I am searching 10 films that contain zinc for an ionisation energy of 5.21 eV, within 0.04 eV, calculating one candidate at a time with RPBE in GPAW. All geometries come from an earlier relaxation with PBEsol. From earlier calculations I already have the band gap of each candidate:

```
candidate        crystal structure    film  band gap (eV)
Zn4CdSe4S(100)                Imm2   4.0 Å           2.70
ZnCl2(100)                  Pna2_1   9.6 Å           3.36
MgZnSe2(11-20)                 R3m   4.1 Å           2.84
ZnHgS2(11-20)                 P3m1   7.9 Å           1.70
ZnCdTe2(11-20)                 R3m   6.6 Å           1.78
Zn3Te2Se(11-20)               P3m1   6.3 Å           1.81
Zn4TeS3(11-20)                P3m1   7.8 Å           2.19
ZnCd2Te3(110)               Cmc2_1  13.2 Å           1.65
CdZnS2(11-20)                 P3m1   7.9 Å           2.34
ZnTe(110)              zinc blende  12.9 Å           1.90
```

From what I have seen before for films that contain zinc, the band gap and the ionisation energy tend to rise together. I pick candidates on that basis. For ZnCl2(100), the first candidate, the result is 6.83 eV. Above target. Next candidate: ZnHgS2(11-20), band gap 1.70 eV, which is smaller. It gives 5.83 eV. That is too high, so next is a crystal with a smaller band gap: ZnCd2Te3(110), at 1.65 eV. It gives 5.19 eV. This is within tolerance, so the search ends here after three runs.